The search covers 12 crystals of space group P-3m1. Goal: a longitudinal speed of sound of 5.13 km/s, within 0.20 km/s. Each candidate is run separately with PBE in VASP 6.6.1. Candidates with their known mean atomic mass:

\begin{tabular}{lr}
\hline
candidate & mean atomic mass (u) \\
\hline
YScAl2O6 & 28.38 \\
CaMg2Sb2 & 66.44 \\
ScAl2Ru3 & 67.02 \\
Mg2PbSe3 & 82.12 \\
CsTlI2 & 147.77 \\
ScGaCu2O4 & 38.22 \\
CsTlBr2 & 124.27 \\
ScGaInN3 & 45.25 \\
SiSn & 73.40 \\
CsTlCl2 & 102.05 \\
Ga2O3 & 37.49 \\
BaCd2Sb2 & 121.13 \\
\hline
\end{tabular}

The choice rests on earlier results for crystals of space group P-3m1. There, the longitudinal speed of sound is mostly lower where the mean atomic mass is higher.

1. Starting with BaCd2Sb2 gives 3.11 km/s.
2. To bring the value up, the next candidate has a lower mean atomic mass: Mg2PbSe3 (82.12 u). It returns 4.14 km/s.
3. Linear estimate from the last two results: a mean atomic mass near 44.62 u. Of the remaining candidates, ScGaInN3, at 45.25 u, comes nearest. Result: 6.91 km/s.
4. The last two points suggest, on a straight line, a mean atomic mass of about 68.94 u. With 67.02 u, ScAl2Ru3 is the closest remaining choice, giving 6.08 km/s.
5. Too high. A crystal with a higher mean atomic mass comes next: SiSn, at 73.40 u. It gives 4.16 km/s.

The search ends without a match. Judging by the results so far and the rule behind the search, the wanted crystal should have a mean atomic mass between 67.02 u and 73.40 u. None of the untried candidates falls in that range. The closest result was that of ScAl2Ru3, at 6.08 km/s.